## Determination of the biaxial strain in the (010) plane at which Zn2Cd4Te5Se (Pmm2) attains a target band gap

The aim was to find the biaxial strain in the (010) plane for which the band gap of Zn2Cd4Te5Se (Pmm2) equals 0.90 eV to within 0.02 eV. To this end, r2SCAN+D3(BJ) calculations were run with GPAW 26.7.0. The calculations were based on structures relaxed in advance with r2SCAN. Calculations can be performed only at the following settings: 0, +0.8, +1.6 and +2.4 %.

The search was started at 0 %. The result was 1.14 eV. A value above the target was obtained in the first run, which used a setting at one end of the range. The search is therefore continued on the one remaining side, with +0.8 %. The result is 1.05 eV. Drawing a straight line through the last two points yields about +2.13 % for the target. The next run was therefore performed at +2.4 %, giving 0.87 eV. As the results at +0.8 % and +2.4 % enclose the target, a run at +1.6 % was carried out next. The result was 0.96 eV. The target of 0.90 eV is bracketed by the results for +1.6 % and +2.4 %, two neighbouring settings, yet it is not met within the tolerance by either. Of the two, +2.4 % comes closest, with 0.87 eV. If a straight line is drawn between the results, the target is reached at about +2.13 %.